## Finding the biaxial strain in the (0001) plane at which WMoS2O2 (P-6m2) reaches a chosen density

Our question concerns WMoS2O2 (P-6m2): for which biaxial strain in the (0001) plane is its density equal to 7.390 g/cm³, within a tolerance of 0.020 g/cm³? We answer it by calculation, using GPAW with PBE+D3(BJ). Only the settings -1, 0, +1 and +2 % are available for the calculations.

The first run, at 0 %, gives 7.276 g/cm³.
The value so far is too low. We know that stretching a crystal usually lowers its density, so the next setting to try is -1 %. It gives 7.396 g/cm³.
The result meets the target of 7.390 g/cm³ within the tolerance, and no further runs are needed.